Screening crystals that contain zinc for a wanted minimum direct gap

The task is to find, among 10 crystals that contain zinc, a crystal with a minimum direct gap of 0.486 eV, to within 0.080 eV, calculating one candidate at a time with LDA in VASP 6.6.1.

From earlier calculations we already know the volume per atom of each candidate, which is listed here:

| candidate | structure | volume per atom (Å³) |
|---|---|---|
| Ta2Zn4O9 | P-3c1 | 10.60 |
| TiZnTeO6 | Cm | 11.38 |
| ZnCdSb3I | Cc | 29.51 |
| Zn2TeSe | P3m1 | 24.37 |
| Zn4PbSe5 | Imm2 | 24.10 |
| Mg3ZnO4 | P3m1 | 11.51 |
| ZnO | zinc blende | 11.43 |
| MgZnSe2 | P-4m2 | 23.51 |
| Mg3ZnS4 | P3m1 | 21.10 |
| Mg3ZnSe4 | P3m1 | 24.46 |

For crystals that contain zinc, earlier results show that the volume per atom and the minimum direct gap mostly move in opposite directions, with a larger volume per atom going along with a smaller minimum direct gap, and that guides the search.

Beginning with ZnO, we get a minimum direct gap of 0.686 eV.

The value lies above the target. A crystal with a larger volume per atom should help, so Mg3ZnO4 (11.51 Å³) is next, giving 2.176 eV.

The rule of thumb let us down with Mg3ZnO4, whose result moved away from the target. The volume per atom is only part of the picture, and we continue. We're above the target, so we pick Zn2TeSe, whose volume per atom of 24.37 Å³ is larger. That gives 0.448 eV.

That matches the target of 0.486 eV, so this is the crystal the search was after.